Which of 13 crystals that contain titanium has a longitudinal speed of sound of 8.165 km/s, within 0.100 km/s? We calculate the longitudinal speed of sound for one candidate at a time, with PET-OMat-S in UPET 0.3.1. For all candidates the mean atomic mass is known in advance. Here it is:

| candidate | mean atomic mass (u) |
|---|---|
| Ti3WSi8 (Amm2) | 46 |
| Li3TiAl2O6 (C2/m) | 18 |
| TiCo2W (P4/mmm) | 87 |
| TiMnZnPb (Pmm2) | 94 |
| Ca2TiCoO6 (P4/mmm) | 28 |
| TiAlNiRu (P4mm) | 59 |
| TiWSi4 (Amm2) | 57 |
| YTiO3 (cubic perovskite) | 37 |
| Ti2TaWN2 (P4mm) | 81 |
| TiAlAg (P6_3/mmc) | 61 |
| TiWO4 (Imm2) | 49 |
| Ti2Ag2SiGe (Pmn2_1) | 69 |
| TiH2 (I4/mmm) | 17 |

Earlier data on crystals that contain titanium show a trend. Those with a higher mean atomic mass mostly have a lower longitudinal speed of sound. We let this trend guide the search.

1. We start with TiMnZnPb. The result is 3.425 km/s.
2. Too low. Li3TiAl2O6 has a lower mean atomic mass, 18 u. Its result is 8.167 km/s.

This is within the tolerance of the target, and the search stops after two runs.